In this part I wanted to find out which of 11 crystals that contain zinc has a formation energy of −0.48 eV/atom, within 0.04 eV/atom. I calculated the formation energy for one candidate at a time with PW91 in SIESTA 5.4.2. From earlier calculations, I already knew the volume per atom of each candidate. These values are listed here:

\begin{tabular}{lrr}
\hline
candidate & structure & volume per atom (Å³) \\
\hline
ZnCu2SnSe2S2 & P-4 & 22.261 \\
ZnCdO2 & P4/mmm & 12.037 \\
Sr3Zn6Sb5As & P31m & 27.173 \\
ZnGa2Se4 & I-4 & 24.925 \\
MgZn4SeS4 & R3m & 21.752 \\
MgZnO2 & P3m1 & 12.306 \\
ZnCuH4S2O10 & P-1 & 10.108 \\
MgHf4ZnI2N6 & I4/mmm & 15.288 \\
Li5Zn2 & R-3m & 15.745 \\
BaZn2P2 & I4/mmm & 21.225 \\
Zn3Cd2TeS4 & R3m & 24.436 \\
\hline
\end{tabular}

Since earlier results for crystals that contain zinc show that a larger volume per atom mostly means a higher formation energy, I used the volume per atom to decide where to look next.

I began the search with BaZn2P2 and obtained −0.76 eV/atom. To bring the result up, I went to Zn3Cd2TeS4, which has a larger volume per atom (24.436 Å³). Its result was −0.63 eV/atom. This was too low, so I chose a crystal with a larger volume per atom next: ZnGa2Se4, whose volume per atom is 24.925 Å³. It gave −0.68 eV/atom. The result for ZnGa2Se4 moved away from the target, against the rule of thumb, so the volume per atom is clearly not all that matters. I continued the search anyway. Because the result was too low, I looked for a larger volume per atom and chose Sr3Zn6Sb5As at 27.173 Å³. I got −0.50 eV/atom. That meets the target of −0.48 eV/atom within the tolerance, so this is the crystal I wanted, found after four runs.